### Search among sheets that contain molybdenum for a given ionisation energy

Among 10 sheets that contain molybdenum, a crystal with an ionisation energy of 5.58 eV, within 0.10 eV, was sought. Candidates were calculated one after another with HSE06@PBE in GPAW. The crystal structures had been relaxed beforehand with PBE+D3(BJ).

Before the search, the band gap of each candidate was known from earlier calculations. The values were these.

```
candidate          form  band gap (eV)
WMoO4      single layer            1.9
WMo3S8     single layer            2.4
MoS2           2 layers            1.8
WMoTe4     single layer            1.6
W2MoSe2S4  single layer            2.3
CdMoTeO6   single layer            4.6
Ta2Mo2O11      2 layers            4.4
WMo2Se2S4  single layer            2.3
W2MoS6     single layer            2.4
WMo2Se4S2  single layer            2.2
```

For sheets that contain molybdenum, earlier results showed that the ionisation energy was mostly higher where the band gap was larger. The search made use of this. First, Ta2Mo2O11 was calculated, giving 9.80 eV. A result that high called for a smaller band gap. The next candidate, WMoTe4, with a band gap of 1.6 eV, gave 4.86 eV. A linear estimate from the last two results placed the target near a band gap of 2.0 eV. The closest remaining candidate was WMoO4, at 1.9 eV, which gave 6.91 eV. A linear estimate through the last two results suggested a band gap near 1.7 eV. The nearest remaining candidate, MoS2 at 1.8 eV, yielded 5.62 eV. This crystal was the one sought, and no further candidates were examined.